There are 12 crystals of space group Pnma that contain oxygen to choose from. We want one whose band gap is 3.05 eV, within 0.10 eV, and we calculate one candidate at a time with PBEsol in ABINIT.

For every candidate, the mean nearest-neighbour distance is already known from earlier calculations. Here they are.

\begin{tabular}{lr}
\hline
candidate & mean nearest-neighbour distance (Å) \\
\hline
Li2HClO & 1.6115 \\
KClO3 & 1.7552 \\
LiClO3 & 1.6042 \\
LiScO2 & 1.9915 \\
TiO2 & 1.8226 \\
NaLiO & 2.1138 \\
NaTaO3 & 2.0606 \\
SrZrO3 & 2.1719 \\
RbLiO & 2.2007 \\
MgGeO3 & 1.9252 \\
CsClO3 & 1.8220 \\
Li2HIO & 1.6772 \\
\hline
\end{tabular}

Earlier results for crystals of space group Pnma that contain oxygen show that those with a larger mean nearest-neighbour distance mostly have a smaller band gap. We use this to guide the choice. The search opens with Li2HIO, whose band gap turns out to be 4.32 eV. Too high. To bring the value down, we move to a larger mean nearest-neighbour distance. The next candidate is MgGeO3 with 1.9252 Å, and it gives 3.11 eV. We are now within the tolerance, so this is the crystal the search was meant to find.